Which of 11 crystals of space group R3m has a mean nearest-neighbour distance of 2.13 Å, within 0.03 Å? I calculate the mean nearest-neighbour distance with PBEsol in VASP 6.6.1, one candidate at a time. As a guide, here is the known mean atomic mass of each candidate.

| candidate | mean atomic mass (u) |
|---|---|
| YAlN2 | 36.0 |
| TiMoCN | 42.5 |
| Si3Ge4C | 48.3 |
| InCuSO | 56.6 |
| Li4CuAuSb2 | 66.5 |
| Li4In2CoPd | 52.8 |
| Ga2In5As7 | 88.4 |
| Co3PtRh | 95.0 |
| GeC | 42.3 |
| CdRuP2 | 68.9 |
| Ta4W3 | 182.2 |

Earlier results on crystals of space group R3m link a higher mean atomic mass to a larger mean nearest-neighbour distance in most cases, and I rely on that when picking candidates.

1. I begin the search with YAlN2 and obtain a mean nearest-neighbour distance of 1.99 Å.
2. Since the value is too low, I choose a crystal with a higher mean atomic mass, namely InCuSO at 56.6 u. Its result is 2.23 Å.
3. The linear estimate from the last two results is a mean atomic mass of about 48.0 u. Among the remaining crystals, Si3Ge4C with 48.3 u is nearest, and its result is 2.24 Å.
4. I expected Si3Ge4C to come closer, but its result moved away from the target. The mean atomic mass is clearly not all that counts, so I continue. Since the value is too high, I choose a crystal with a lower mean atomic mass, namely GeC at 42.3 u. Its result is 1.97 Å.
5. To bring the value up, I go to a crystal with a higher mean atomic mass: TiMoCN (42.5 u). It gives 2.11 Å.

This crystal meets the requirement, so no further candidates need to be checked.